Cd2HgS3 (I-4m2): search over biaxial strain in the (001) plane for a target strain normal to the plane

Question for this entry: at which biaxial strain in the (001) plane does the strain normal to the plane of Cd2HgS3 (I-4m2) come to -1.341 % (within 0.300 %)? I answer it with PET-OMat-S+D3(BJ) runs in UPET. I can only run the calculations at -2, -1, +1 and +2 %.

First setting tried: +2 %. Result: -3.132 %.

Result is too low. From physics, a crystal that is stretched in a plane usually gets thinner across it. Next I ran +1 %, and it gave -1.532 %.

This is within tolerance, so the search ends after two runs.